Using RPBE in SIESTA, we look for the pressure that brings the lattice parameter c of W2MoO9 (Cmmm) to 3.786 Å, within 0.003 Å. We restrict the search to 0, 2.5, 5, 7.5 and 10 GPa, since these are the only settings at which a run is possible.

The first run, at 0 GPa, gives 3.841 Å. The value so far is too high. Since pressure usually shortens the lattice parameters, we move to 2.5 GPa, which gives 3.825 Å.

We fit a straight line to the last two runs and read off about 8.6 GPa. The run at 7.5 GPa, nearest to that, gives 3.798 Å. The last two runs, joined by a straight line, put the target at about 9.7 GPa. We take 10 GPa as the nearest setting and find 3.786 Å. We are now within the tolerance, so no further run is needed. The search takes four runs in total.

Here are all the runs from this section, in the order we carried them out.

| pressure (GPa) | c (Å) |
|---|---|
| 0 | 3.841 |
| 2.5 | 3.825 |
| 7.5 | 3.798 |
| 10 | 3.786 |